From a set of 14 crystals that contain tantalum, a crystal with a density of states near the Fermi level of 0.44 states/eV per atom (tolerance 0.04 states/eV per atom) is sought. The calculations are carried out with rSCAN in VASP 6.6.1, for one candidate at a time.

The mean atomic mass of each candidate is already known and is listed below.

```
candidate	mean atomic mass (u)
HfTaN2 (P-6m2)	96.9
Ta2WMo2 (Fmmm)	147.5
Ta3Ge (Pm-3n)	153.9
Ta2W3N5 (P-6m2)	98.3
TiTaC2 (R-3m)	63.2
Ta6AlSb (Pm-3)	154.3
ZrTa (P-3m1)	136.1
TaW2N3 (P-6m2)	98.4
TaW2 (I4/mmm)	182.9
TaCrC2 (P4/mmm)	64.2
TaNbC2 (P4/mmm)	74.5
TaW2N3 (R32)	98.4
TiTa3C4 (Pm-3m)	79.8
Ta4WN5 (P-6m2)	97.8
```

Earlier results for crystals that contain tantalum show that those with a higher mean atomic mass mostly have a higher density of states near the Fermi level. This trend guides the choice of the next candidate.

The first candidate is ZrTa, whose density of states near the Fermi level comes out as 1.53 states/eV per atom. Too high, so TaCrC2 is tried next, with a lower mean atomic mass of 64.2 u. Its result is 0.21 states/eV per atom. From the last two results, a linear estimate suggests a mean atomic mass of about 76.7 u. The nearest candidate still available is TaNbC2, with a mean atomic mass of 74.5 u. It returns 0.32 states/eV per atom. Linear estimation from the two latest results points to a mean atomic mass near 85.7 u. The remaining candidate closest to this is TiTa3C4 (79.8 u), for which the result is 0.29 states/eV per atom. The result for TiTa3C4 runs against the expected trend, moving away from the target. The mean atomic mass therefore offers only partial guidance, and the search continues. With the value too low, HfTaN2 is chosen next for its higher mean atomic mass of 96.9 u. The calculation returns 0.32 states/eV per atom. With the value too low, TaW2N3 (P-6m2) is chosen next for its higher mean atomic mass of 98.4 u. The calculation returns 0.44 states/eV per atom. This crystal therefore meets the target of 0.44 states/eV per atom within the tolerance and is the one sought.